CaMgSi2O6 (C2/c): finding the biaxial strain in the (001) plane that gives a target minimum direct gap

To find the biaxial strain in the (001) plane at which CaMgSi2O6 (C2/c) has a minimum direct gap of 5.247 eV, within 0.020 eV, a series of PBEsol calculations was run in CP2K. Before these calculations, all structures were relaxed with LDA. Runs can be performed at -2, -1, 0, +1 and +2 %, and at no settings in between.

We start at -2 %, where the calculation yields 5.380 eV.

The opening run sat at one end of the available settings, and the value it produced was too high. The remaining candidates all lie on one side, so -1 % comes next. Its result is 5.299 eV.

A straight line through the last two runs reaches the target at about -0.4 %. The nearest available setting is 0 %, which gives 5.208 eV.

Both neighbouring settings, -1 % and 0 %, miss the tolerance, although the target of 5.247 eV lies between their results. The search therefore reports 0 % as the closest, with 5.208 eV. Interpolating linearly between the two results gives an estimate of about -0.4 %.